# Matching a set minimum optical phonon frequency among crystals of three elements

The question is which of 9 crystals of three elements reaches a minimum optical phonon frequency of 114 cm⁻¹, within 5 cm⁻¹. Candidates are calculated one after another using PET-OMat-S in UPET. Known bulk modulus of the candidates, taken from earlier calculations:

```
candidate  structure  bulk modulus (GPa)
Co2NiPd         Pmmm              176.72
CdHg5Te6          C2               14.36
GeSnPb2         P3m1               30.28
Nb2VRe          P2/m              218.56
Zr4CN3        I4/mmm              234.73
KMgBi         P4/nmm               19.02
TiAl2Co       Pmn2_1              127.01
In3CoNi2        Cmmm              102.86
Fe3Ni8Pt        Pmmm              162.60
```

Among crystals of three elements, a higher bulk modulus has mostly gone with a higher minimum optical phonon frequency in earlier results, so that guides which candidate to try. Nb2VRe is calculated first and gives 146 cm⁻¹. That is too high, so the next candidate should have a lower bulk modulus: Fe3Ni8Pt, with 162.60 GPa, which gives 94 cm⁻¹. A linear estimate from the last two results points to a bulk modulus near 184.12 GPa. The closest remaining candidate is Co2NiPd, at 176.72 GPa, which gives 117 cm⁻¹. Found after three runs: this crystal is within the tolerance of the target value.